Which pressure gives LiBr (rock salt) the lattice parameter a we want?

For LiBr (rock salt), which pressure gives a lattice parameter a of 5.45 Å, within 0.01 Å? I find out by running PBE calculations in CP2K. Runs are available at 0, 0.5, 1 and 1.5 GPa and at no other setting.

The first calculation is at 0 GPa. It gives 5.53 Å.

The current result is too high. I use the fact that pressure usually shortens the lattice parameters to choose the side, and run 0.5 GPa. The result is 5.49 Å.

A straight line through the last two runs reaches the target at about 1.00 GPa. The nearest setting available is 1 GPa, and it gives 5.46 Å.

Close enough: the search finishes here, after three runs in total.